The aim is to find, among 11 crystals of four elements, a crystal whose elastic constant C33 is 239.6 GPa to within 20.0 GPa. Candidates are calculated one after another using PET-OMat-S in UPET 0.3.1.

Earlier calculations provide the volume per atom for every candidate, as given in the following table.

<table>
<tr><th>candidate</th><th>structure</th><th>volume per atom (Å³)</th></tr>
<tr><td>NbSi3Ge3C</td><td>R3m</td><td>18.67</td></tr>
<tr><td>Sr2ZrTaO6</td><td>P4/mmm</td><td>13.99</td></tr>
<tr><td>Y2Sc4AlN7</td><td>R3m</td><td>11.98</td></tr>
<tr><td>Zn5Hg2Te6S</td><td>R3m</td><td>30.17</td></tr>
<tr><td>TaMo2CN2</td><td>P3m1</td><td>10.55</td></tr>
<tr><td>CuRuTeSe</td><td>R3m</td><td>18.99</td></tr>
<tr><td>CdSn2Te2Se</td><td>P3m1</td><td>30.09</td></tr>
<tr><td>HfWCN</td><td>P3m1</td><td>11.30</td></tr>
<tr><td>Ti3TaNb4Ru8</td><td>P4mm</td><td>15.53</td></tr>
<tr><td>AlGa2P2N</td><td>P3m1</td><td>17.63</td></tr>
<tr><td>MgBe3Se2S2</td><td>R3m</td><td>17.93</td></tr>
</table>

Among crystals of four elements, a larger volume per atom has in earlier results mostly gone together with a lower elastic constant C33. The search makes use of this tendency.

1. The search starts with TaMo2CN2, and the result is 702.5 GPa.
2. Being too high, the last result points to a larger volume per atom. CuRuTeSe, with 18.99 Å³, is calculated next and gives 102.7 GPa.
3. On a linear estimate from the last two results, a volume per atom of roughly 17.06 Å³ is required. The nearest remaining candidate is AlGa2P2N, at 17.63 Å³, which yields 203.2 GPa.
4. The result is too low, so a crystal with a smaller volume per atom is taken next: Ti3TaNb4Ru8, with a volume per atom of 15.53 Å³. It gives 296.4 GPa.

The search ends without a match. Based on the results so far and the rule guiding the search, the wanted crystal should have a volume per atom between 15.53 Å³ and 17.63 Å³, yet none of the untried candidates falls in that range. The closest result was that of AlGa2P2N, at 203.2 GPa.